### Selecting among films that contain germanium by ionisation energy

The search covers 12 films that contain germanium, looking for an ionisation energy of 8.8 eV with a tolerance of 0.2 eV. Each candidate is calculated separately with HSE06@PBE in GPAW. Geometries come from a separate, earlier relaxation with PBEsol.

For each candidate, the band gap is known from earlier calculations and appears in the following table.

```
candidate,crystal structure,film,band gap (eV)
Si2Ge(010),Imma,"5.8 Å, H-capped",2.0
GeSe(11-20),R3m,21.5 Å,0.7
Ge2BiSbTe5(010),Cm,12.1 Å,1.0
Si5Ge(100),I-4m2,"7.7 Å, H-capped",1.9
GeO2(100),P4_2/mnm,8.8 Å,3.9
ZnTl2GeSe4(100),I-42m,7.9 Å,1.4
Al2SiGeO7(010),Cm,7.9 Å,4.7
GeS(11-20),R3m,3.8 Å,1.7
GeSnN2(010),Ima2,7.7 Å,2.0
GePbSe2(110),–,"9 Å, Ge at the surface",1.1
Ge2SnTe2Se(11-20),P3m1,4.2 Å,0.9
ZrGeO4(100),Cmmm,9.8 Å,2.4
```

Among films that contain germanium, a larger band gap mostly goes with a higher ionisation energy, according to earlier results. The search uses this trend to pick the next candidate. ZnTl2GeSe4(100) comes first and gives 6.2 eV. This is too low, so a crystal with a larger band gap is next: ZrGeO4(100), with 2.4 eV. It gives 8.9 eV. This is the crystal sought, and the search ends.